# A target lattice parameter a among crystals with the fluorite structure

A lattice parameter a of 6.60 Å, within 0.06 Å, is the target for a search among 11 crystals with the fluorite structure. Each candidate is calculated in turn with revPBE in GPAW.

The table below lists the known mean atomic mass of each candidate.

```
candidate  mean atomic mass (u)
PtSn2                     144.2
CaF2                       26.0
LuH2                       59.0
TaAl2                      78.3
TiO2                       26.6
NiCu2                      61.9
HfO2                       70.2
MgF2                       20.8
NbH2                       31.6
CeO2                       57.4
ZrO2                       41.1
```

Among crystals with the fluorite structure, a higher mean atomic mass has mostly gone with a larger lattice parameter a in earlier results. The choice of candidate is guided by this.

The search starts with MgF2, which gives 5.05 Å.

As the last value lies below the target, TaAl2, with a higher mean atomic mass of 78.3 u, follows. It yields 6.30 Å.

A higher mean atomic mass is sought because the last value is too low. The candidate PtSn2 (144.2 u) is taken and gives 6.58 Å.

The crystal sought is thereby found, and no further candidates are examined.